Crystals that contain zirconium: screening by mean nearest-neighbour distance

This entry searches 11 crystals that contain zirconium for a mean nearest-neighbour distance of 2.107 Å, allowing a deviation of 0.030 Å. Each candidate is calculated separately with optB88-vdW in SIESTA 5.4.2. The candidates, together with their known mean atomic mass, are as follows:

```
candidate    structure  mean atomic mass (u)
ZrHfGe2O8          I-4                  45.2
ZrNbSn2O6         Pmm2                  51.8
SrZrCo2O6       P4/mmm                  39.3
ZrTi4N5           I4/m                  35.3
ZrV2       cubic Laves                  64.4
Zr5WN6            C2/m                  60.3
ZrTi2C3         I4/mmm                  37.2
ZrHfC2          P4/mmm                  73.4
Zr5TiN6           C2/m                  49.0
Zr2TeS3           P3m1                  67.7
ZrHfS4            P2/m                  66.3
```

The selection is guided by a trend found earlier for crystals that contain zirconium: those with a higher mean atomic mass tend to have a larger mean nearest-neighbour distance. The first calculation concerns ZrHfS4, and the result is 2.560 Å. The value lies above the target. The search therefore turns to SrZrCo2O6, whose mean atomic mass of 39.3 u is lower, and obtains 2.009 Å. On a linear estimate from the two most recent results, the target corresponds to a mean atomic mass near 44.1 u. The closest remaining candidate is ZrHfGe2O8, at 45.2 u. Its result is 1.869 Å. The outcome for ZrHfGe2O8 departs from what the mean atomic mass would suggest, moving away from the target. With this in mind, the search is continued. A higher mean atomic mass is called for, as the last value was too low. For Zr5WN6, with a mean atomic mass of 60.3 u, the calculation gives 2.257 Å. A straight line through the preceding two results points to a mean atomic mass of about 54.5 u. The candidate nearest this value is ZrNbSn2O6 (51.8 u), for which 2.083 Å is obtained. Its value lies within the tolerance, and this crystal is accordingly the one that was sought. The search required five runs.